The aim is to find, among 9 crystals that contain indium, a crystal whose band gap is within 0.05 eV of 0.47 eV. Each candidate is calculated in turn with MS2 in GPAW 26.7.0. Before the calculations, each structure was relaxed with PBEsol.

The mean atomic mass of each candidate is already known:

```
candidate,structure,mean atomic mass (u)
Al3InO6,R3,29
GaIn2P3,Imm2,65
Li4In2SbAs,P4/mmm,57
Y4ScInN6,P-6m2,50
In2O3,R-3c,56
In2AsP,R3m,84
Ga5InSb2AsP3,Pm,73
ScAl4InN6,P3m1,29
AlIn2Sb3,I-4m2,104
```

For crystals that contain indium, earlier results indicate that the band gap is mostly smaller where the mean atomic mass is higher. This guides the choice. The search begins with ScAl4InN6, with a band gap of 1.75 eV. Being too high, the result calls for a higher mean atomic mass. In2O3, with 56 u, gives 1.44 eV. Since the result is too high, we turn to a higher mean atomic mass and take Ga5InSb2AsP3 (73 u). It gives 0.62 eV. From the last two results, a straight line suggests a mean atomic mass of about 76 u. In2AsP, with 84 u, is nearest among the rest and gives 0.44 eV. This is the crystal sought, and the search ends.